The minimum direct gap of WTeSe (single layer) is to be brought to 1.30 eV, within 0.02 eV. The required biaxial strain in its plane is found by runs with PBE, done in GPAW. Calculations can be carried out at 0, +0.8, +1.6 and +2.4 %, and at no other settings.

At +1.6 %, a first value of 1.19 eV is obtained. The value is too low. Which way to go cannot be told from one run. A second run at 0 % gives 1.36 eV. The target is placed at about +0.56 % by a straight line through the last two runs. The run at +0.8 %, the nearest setting, gives 1.27 eV. Between 0 % and +0.8 %, no further settings are available. The target of 1.30 eV falls between their results, but neither is within the tolerance. The closer value, 1.27 eV, is given by +0.8 %. By a straight line between the two results, the target would be reached at about +0.53 %.